## Target longitudinal speed of sound among crystals that contain molybdenum

This record asks which of 13 crystals that contain molybdenum has a longitudinal speed of sound of 10.4 km/s, to within 0.1 km/s. The longitudinal speed of sound is calculated for one candidate at a time with HSE06 in the unnamed code. The table below gives the known mean atomic mass for every candidate.

<table>
<tr><th>candidate</th><th>structure</th><th>mean atomic mass (u)</th></tr>
<tr><td>NbWMo2</td><td>F-43m</td><td>117</td></tr>
<tr><td>MoP2</td><td>C2/m</td><td>53</td></tr>
<tr><td>Pt4Mo</td><td>I4/m</td><td>175</td></tr>
<tr><td>Al10WMo</td><td>P312</td><td>46</td></tr>
<tr><td>CrMoP2</td><td>P-3m1</td><td>52</td></tr>
<tr><td>CoMo2</td><td>I4/mcm</td><td>84</td></tr>
<tr><td>NbRuMo2</td><td>F-43m</td><td>96</td></tr>
<tr><td>VMo7</td><td>P4/mmm</td><td>90</td></tr>
<tr><td>InMo3</td><td>P4/mmm</td><td>101</td></tr>
<tr><td>RuMoGe</td><td>P-6m2</td><td>90</td></tr>
<tr><td>NbRuMo2</td><td>P4/mmm</td><td>96</td></tr>
<tr><td>V3MoN4</td><td>P-6m2</td><td>38</td></tr>
<tr><td>TaMo3N4</td><td>P-3m1</td><td>66</td></tr>
</table>

Among crystals that contain molybdenum, a higher mean atomic mass has mostly gone with a lower longitudinal speed of sound in earlier results. The search used this as a guide.

A first calculation for NbWMo2 returns 5.9 km/s.

To bring the value up, a candidate with a lower mean atomic mass is needed. V3MoN4, whose mean atomic mass is 38 u, gives 10.3 km/s.

This crystal is therefore the one sought, and the search ends here.